This search runs through 9 crystals of space group P6_3/mmc one by one. It stops at a minimum direct gap of 0.753 eV, within 0.100 eV. All calculations use HSEsol in VASP. All crystal structures come from an earlier relaxation with r2SCAN. The table below gives the known mean atomic mass of each candidate.

| candidate | mean atomic mass (u) |
|---|---|
| LiO | 11.5 |
| NaLiS2 | 23.5 |
| LiInO2 | 38.4 |
| Si | 28.1 |
| NaLiO2 | 15.5 |
| GaInS3 | 56.1 |
| ScAl3C3 | 23.1 |
| NaBeAs | 35.6 |
| BaAgAs | 106.7 |

Among crystals of space group P6_3/mmc, a higher mean atomic mass mostly goes with a smaller minimum direct gap. Earlier results show this. The choice of candidate follows it.

First up: BaAgAs, with a calculated minimum direct gap of 0.561 eV.

This undershoots. The search turns to GaInS3, whose mean atomic mass is lower at 56.1 u. The result is 0.796 eV.

This crystal fits the requirement. No further candidates are needed.